**Finding the thickness of a film with (110) faces that gives Si2N2O (Cmc2_1) a chosen minimum direct gap**

Using PBEsol in the unnamed plane-wave code, we look for the thickness of a film with (110) faces that gives Si2N2O (Cmc2_1) a minimum direct gap of 3.86 eV, within 0.02 eV. Only a discrete set of settings can be examined here, namely 4.7, 9.4, 14.1 and 18.8 Å.

The search starts at 18.8 Å, where the calculation gives 3.96 eV. The first run used a setting at one end of the available range, and its value came out too high. Only the settings on one side of it therefore remain, and the next is 14.1 Å, which gives 3.94 eV.

The direction was right but the distance too small. The next run, at 9.4 Å, gives 3.86 eV. This lies within the tolerance of the target, so the search ends after three runs.

It is useful to see the whole sequence at once, and the table below gives each run in the order in which it was made.

| thickness (Å) | minimum direct gap (eV) |
|---|---|
| 18.8 | 3.96 |
| 14.1 | 3.94 |
| 9.4 | 3.86 |